Search over biaxial strain in the (0001) plane for a chosen effective hole mass in La2Te2S (R-3m)

Runs with HSE06+D3 in VASP 6.6.1 are used to locate the biaxial strain in the (0001) plane at which the effective hole mass of La2Te2S (R-3m) equals 0.79 mₑ, within 0.10 mₑ. The calculations can be done at -3, -1.5, 0, +1.5 and +3 % and at no other settings.

At -3 % the first run gives 0.54 mₑ.

The starting setting was the end of the available range, and its value was too low. The search can move in one direction only. Next: 0 %, giving 1.15 mₑ.

From a linear estimate through the last two points, the target lies at about -1.8 %. The nearest setting available is -1.5 %, which gives 0.55 mₑ.

The target 0.79 mₑ falls between the results of the neighbouring settings -1.5 % and 0 %. Neither is within tolerance. Best available: -1.5 %, 0.55 mₑ. By linear interpolation the target would be reached near -0.9 %.